# Young's modulus across crystals that contain arsenic: finding a match to the target

Here 10 crystals that contain arsenic are screened for a Young's modulus of 76.07 GPa, with a tolerance of 2.00 GPa, by calculating one candidate after the other with PET-OMat-S+D3(BJ) in UPET 0.3.1. From earlier calculations, the volume per atom of each candidate is already known:

| candidate | structure | volume per atom (Å³) |
|---|---|---|
| AlInSbAs | Pm | 28.62 |
| In2AgAsTe2 | I-4m2 | 31.74 |
| NbAsP | C2/m | 16.91 |
| GaBAsN | Amm2 | 16.53 |
| GaAs | Pa-3 | 21.00 |
| Al5Ga3Sb2As6 | Cm | 24.26 |
| CdAs2 | I4_122 | 24.98 |
| AlGa2In3As6 | P1 | 25.57 |
| Ga3In2AsP4 | Imm2 | 22.80 |
| Bi2SbAsTe3Se3 | Pm | 28.87 |

Earlier results for crystals that contain arsenic show that those with a larger volume per atom mostly have a lower Young's modulus, which helps guide the choice of the next candidate.

Al5Ga3Sb2As6 was calculated first and gives a Young's modulus of 92.70 GPa. That is too high, so the next candidate should have a volume per atom that is larger: AlGa2In3As6, with 25.57 Å³. It gives 76.88 GPa. This crystal fits the requirement, so no further candidates need to be checked.